We want a crystal with a maximum gap near the Fermi level of 4.54 eV, to within 0.10 eV, from a list of 11 point defects in crystals that contain silicon. The calculations, with PBEsol in Quantum ESPRESSO, go one candidate at a time. The table below gives the distance to the site's neighbours for each candidate, taken from earlier calculations.

| candidate | crystal structure | defect | mean distance to neighbours (Å) |
|---|---|---|---|
| Si3Ge3N8 | P-6 | 6.25% C | 1.85 |
| Sc2SiGeO7 | Cm | 14.3% N | 1.73 |
| TiSiO4 | P2 | Nb-doped, cell of 36 atoms | 1.87 |
| Si2SnN4 | P2_1/m | Sb-doped, cell of 28 atoms | 2.01 |
| TiSiC2 | P3m1 | As-doped, cell of 48 atoms | 2.34 |
| SiC | wurtzite | B-doped, cell of 48 atoms | 1.93 |
| TiSi2GeO8 | Immm | N-doped, cell of 36 atoms | 1.88 |
| SiGeN2O | P2_1 | 16.7% B | 1.55 |
| Si2Ge3SnN8 | Imm2 | Bi-doped, cell of 28 atoms | 2.25 |
| Si3GeO8 | C2 | B-doped, cell of 24 atoms | 1.46 |
| Si2PbC3 | P3m1 | Ga-doped, cell of 36 atoms | 2.07 |

Earlier results for point defects in crystals that contain silicon show that those with a larger distance to the site's neighbours mostly have a smaller maximum gap near the Fermi level. This trend guides the choice among the candidates. Starting with Sb-doped Si2SnN4, we find a maximum gap near the Fermi level of 1.26 eV. The last result lies below the target, which calls for a smaller distance to the site's neighbours. The candidate B-doped Si3GeO8, at 1.46 Å, yields 4.53 eV. That result lies within the tolerance, which makes this crystal the one being sought. The search ends after two runs.